Our task is to find the biaxial strain in the (100) plane at which SiO2 (rutile) has a minimum direct gap of 5.215 eV, within 0.050 eV. Calculations with revPBE, run in ABINIT 10.8.3, will answer it. The atomic positions and cell shapes come from an earlier relaxation with PBEsol. The choice is restricted to -2, -1, 0, +1 and +2 %, since these are the only settings at which a run can be made.

The first run, at +2 %, gives 4.995 eV.

An extreme setting was used first, and it produced a value below what we want. The search can only go one way from there. The next run, with +1 %, gives 5.216 eV.

That is close enough to the target of 5.215 eV, so we stop.